Which biaxial strain in the (001) plane gives TlPt5Si (P4/mmm) a density of states near the Fermi level of 0.57 states/eV per atom within 0.01 states/eV per atom? Calculations with PBEsol in VASP answer this. Runs are restricted to 0, +0.75, +1.5 and +2.25 %, with no intermediate settings possible.

At +1.5 %, the first calculation yields 0.53 states/eV per atom. The value is below the target. To see the direction of change, the next run is at 0 %, which gives 0.46 states/eV per atom.

By a linear estimate, the target lies at about +2.36 %. The next run uses +2.25 %, the nearest available, and gives 0.57 states/eV per atom. This is within the tolerance, so the search ends after three runs.